# Choice of pressure for a set density of Cd2PbTe2Se (Imm2)

This entry seeks the pressure at which Cd2PbTe2Se (Imm2) has a density of 6.20 g/cm³. A deviation of 0.05 g/cm³ is accepted. The runs use r2SCAN in VASP. Each run must use one of the settings 0, 2, 4 and 6 GPa.

At 6 GPa the result is 6.52 g/cm³. It is known that pressure raises the density. The value reached so far is too high. The next run therefore uses 4 GPa. Its result is 6.30 g/cm³. More of the same change is needed. At 0 GPa the value is 5.77 g/cm³. The runs at 0 GPa and 4 GPa lie on either side of the target. A run at 2 GPa, in between, gives 6.05 g/cm³. The settings 2 GPa and 4 GPa are neighbours among those available. The target of 6.20 g/cm³ lies between their results. Neither result is within the tolerance. The closer of the two is 4 GPa, with 6.30 g/cm³. A straight line between the two results reaches the target at about 3.2 GPa.